## Target minimum direct gap among crystals that contain oxygen

Target: a minimum direct gap of 7.5 eV ± 0.2 eV, sought among 8 crystals that contain oxygen. Each candidate is a separate LC-ωPBE calculation in VASP. Before these calculations, all geometries had been optimised using HSE06.

The table below gives the known mean atomic mass for every candidate.

| candidate | structure | mean atomic mass (u) |
|---|---|---|
| Rb2K2Br2O | I4/mmm | 60.71 |
| BaSr3O4 | Pm-3m | 58.02 |
| Sr3CaO4 | Pm-3m | 45.87 |
| SrSnO3 | Imma | 50.87 |
| Ca2GeO4 | I4/mmm | 30.97 |
| MgSiO3 | Cmcm | 20.08 |
| Rb2Li2Br2O | I4/mmm | 51.52 |
| Cs2Rb2Br2O | I4/mmm | 87.51 |

Earlier results for crystals that contain oxygen show that those with a higher mean atomic mass mostly have a smaller minimum direct gap, and this guided the choice of candidates.

Starting with Sr3CaO4, the calculated minimum direct gap is 10.3 eV. To bring the value down, a candidate with a higher mean atomic mass is needed. BaSr3O4, whose mean atomic mass is 58.02 u, gives 9.3 eV. Taking the last two results as points on a straight line places the target at a mean atomic mass near 79.89 u. With 87.51 u, Cs2Rb2Br2O is the nearest remaining candidate. It gives 6.5 eV. As the result falls short of the target, the next candidate has a lower mean atomic mass. Rb2K2Br2O (60.71 u) yields 7.4 eV. The result lies within the tolerance, which makes this the crystal being looked for.